At which strain along [0001] under uniaxial stress does the band gap of Mo2TeSe3 (P3m1) reach 0.49 eV, within 0.01 eV? Calculations with PBE+D3(BJ) in GPAW 26.7.0 answer this question. At present, runs can be set up at -1.5, -0.75, 0, +0.75 and +1.5 % only.

Starting at 0 %, the calculation yields 0.56 eV.

Since the value is too high and the direction is not yet known, a second run follows at +1.5 %, giving 0.65 eV.

Drawing a straight line through the last two results puts the target near −1.17 %, so the next run is at −1.5 %. It gives 0.47 eV.

The results at −1.5 % and 0 % lie on either side of the target. The run at −0.75 % in between yields 0.52 eV.

Here no available setting meets the tolerance. The target of 0.49 eV falls between the results for the adjacent settings −1.5 % and −0.75 %. The closest result is 0.47 eV, from −1.5 %. On a straight line between the two, the target would lie at about −1.20 %.